A surface energy of 1.71 J/m², within 0.04 J/m², is looked for among 12 films with (001) faces. Candidates are calculated singly with MACE-MPA-0+D3(BJ) in MACE 0.3.16.

From earlier calculations, the following values of mean nearest-neighbour distance are available for the candidates:

<table>
<tr><th>candidate</th><th>crystal structure</th><th>film</th><th>mean nearest-neighbour distance (Å)</th></tr>
<tr><td>CdSnO3(001)</td><td>C2/m</td><td>7.2 Å</td><td>2.070</td></tr>
<tr><td>ScAlO3(001)</td><td>C2/m</td><td>6.4 Å</td><td>1.925</td></tr>
<tr><td>Al2Ga2GeO8(001)</td><td>C2/m</td><td>22.9 Å</td><td>1.838</td></tr>
<tr><td>SrTe(001)</td><td>rock salt</td><td>13.4 Å</td><td>3.274</td></tr>
<tr><td>Al2Ga2SiO8(001)</td><td>C2/m</td><td>14.9 Å</td><td>1.791</td></tr>
<tr><td>AgP2(001)</td><td>P2_1/c</td><td>3.6 Å</td><td>2.249</td></tr>
<tr><td>AlAs(001)</td><td>Pa-3</td><td>13.9 Å</td><td>2.417</td></tr>
<tr><td>CaTiO3(001)</td><td>Pnma</td><td>5.3 Å</td><td>1.944</td></tr>
<tr><td>Cd2P3I(001)</td><td>C2/c</td><td>7.4 Å</td><td>2.485</td></tr>
<tr><td>Sc3Al2N5(001)</td><td>Immm</td><td>7.6 Å</td><td>2.052</td></tr>
<tr><td>LaLuO3(001)</td><td>Pnma</td><td>5.8 Å</td><td>2.173</td></tr>
<tr><td>Na2S(001)</td><td>Pnma</td><td>8.3 Å</td><td>2.699</td></tr>
</table>

Earlier results for films with (001) faces show that those with a larger mean nearest-neighbour distance mostly have a lower surface energy. This was used to guide the choice of candidates.

A first calculation for Al2Ga2GeO8(001) yields 1.51 J/m². The value lies below the target, and a candidate with a smaller mean nearest-neighbour distance is taken: Al2Ga2SiO8(001) (1.791 Å), which gives 1.71 J/m². Since the result lies within the tolerance of the target, the search among the crystals is ended here, after two runs.